Which of 10 crystals that contain platinum has a density of 14.573 g/cm³, within 0.300 g/cm³? We calculate the density one candidate at a time with SevenNet-l3i5 in SevenNet. The table below lists the mean atomic mass of each candidate, which is already known:

<table>
<tr><th>candidate</th><th>structure</th><th>mean atomic mass (u)</th></tr>
<tr><td>NiPt4Ge5</td><td>P3m1</td><td>120</td></tr>
<tr><td>NbPt4W6Mo</td><td>Pm</td><td>173</td></tr>
<tr><td>Ni2PtIrSi4</td><td>Pm</td><td>77</td></tr>
<tr><td>MnNi2Pt</td><td>Pmmm</td><td>92</td></tr>
<tr><td>PtP2</td><td>Pa-3</td><td>86</td></tr>
<tr><td>Pt2Si</td><td>antifluorite</td><td>139</td></tr>
<tr><td>LaCdCuPt</td><td>F-43m</td><td>127</td></tr>
<tr><td>V2PtP2Br2</td><td>C2/m</td><td>74</td></tr>
<tr><td>Ni2PtSi4Ge</td><td>P2/m</td><td>62</td></tr>
<tr><td>NiCu8Ag6Pt</td><td>Pm</td><td>88</td></tr>
</table>

The choice is guided by earlier results for crystals that contain platinum: where the mean atomic mass is higher, the density is mostly higher as well.

1. The calculation for LaCdCuPt, the first candidate, yields a density of 10.022 g/cm³.
2. Too low. The next choice is NbPt4W6Mo, whose mean atomic mass of 173 u is higher, and its result is 17.834 g/cm³.
3. To bring the value down, the next candidate has a lower mean atomic mass. This is Pt2Si at 139 u, giving 14.675 g/cm³.

This crystal falls within the tolerance and is therefore the match. The search took three runs.